The aim here is to find the strain along a shortest lattice vector under uniaxial stress at which GaSe (single layer) has a minimum direct gap of 3.24 eV, to within 0.01 eV. The runs were done with GLLB-SC in GPAW. The crystal structures were relaxed beforehand with r2SCAN, a different method from the one used for the values here. Calculations are available only at the following settings: 0, +0.5, +1 and +1.5 %.

The first run, at 0 %, gives 3.30 eV. The first run sat at one end of the available settings and its value came out too high. That leaves only the settings on one side, so the next run uses +0.5 %, which gives 3.24 eV. That is close enough to the target of 3.24 eV, and the search ends.